This search looks for the strain along [111] under uniaxial stress that brings the maximum zone-centre phonon frequency without LO shift of AlIn3P4 (P-43m) to 406.44 cm⁻¹ within 1.00 cm⁻¹. All runs use PBEsol in the unnamed code. For now, the runs are limited to the settings -3, -2, -1 and 0 %.

The search begins at 0 %, which gives 393.46 cm⁻¹. Too low at the extreme setting means the remaining settings are all on one side. The next run uses −2 % and returns 407.00 cm⁻¹. Here the result falls within the tolerance around the target 406.44 cm⁻¹, and the search ends. An interpolation between the runs gives about −1.92 % for exactly 406.44 cm⁻¹.